# Matching a required band gap within a set of crystals that contain germanium

Among 10 crystals that contain germanium, a crystal with a band gap of 1.68 eV, within 0.10 eV, was sought. Candidates were calculated one after another using r2SCAN+rVV10 in VASP 6.6.1. Before these calculations, the structures had been relaxed with PBEsol.

For each candidate, the mean atomic mass was known beforehand:

```
candidate,structure,mean atomic mass (u)
Ge3Sn3N8,P-6,49
Zn2GeO3,Cm,42
Si4Ge7Sn3,R3m,70
Si5Ge5Sn2,Pm,62
SiGe2SnO8,Pm,35
BaHfGe2O7,Imma,52
ZrTiGe2,Pmma,71
SiGe9,I-4m2,68
Pt4Si3Ge,Pm,117
W10Si5Ge,Fmm2,128
```

For crystals that contain germanium, earlier results indicated that band gap mostly fell as mean atomic mass rose, with a higher mean atomic mass giving a smaller band gap. Candidates were chosen accordingly.

The search began with Ge3Sn3N8, whose band gap came out as 1.16 eV. The result was below the target, so the next candidate had a lower mean atomic mass. This was SiGe2SnO8 (35 u), which gave 2.47 eV. A straight line through the last two results put the target at a mean atomic mass of about 43 u. Of the remaining candidates, Zn2GeO3 came nearest, with 42 u, and it gave 1.69 eV. The tolerance was met with this crystal, and the search ended.